Determination of the biaxial strain in the (001) plane that sets the volume per atom of V2WCN2 (Amm2)

Target: a volume per atom of 9.534 Å³ for V2WCN2 (Amm2), within 0.030 Å³. Variable: biaxial strain in the (001) plane. Method: PBEsol in the unnamed plane-wave code. The available settings are restricted to 0, +1.5, +3 and +4.5 %.

Starting point: 0 %, with a result of 9.099 Å³. The current value is too low. Since stretching a crystal usually gives it more volume, the next run moves to +1.5 %, which gives 9.303 Å³. A straight line through the last two runs reaches the target at about +3.2 %. The nearest available setting is +3 %, which gives 9.514 Å³. This meets the target of 9.534 Å³ within the tolerance, and the search is complete after three runs.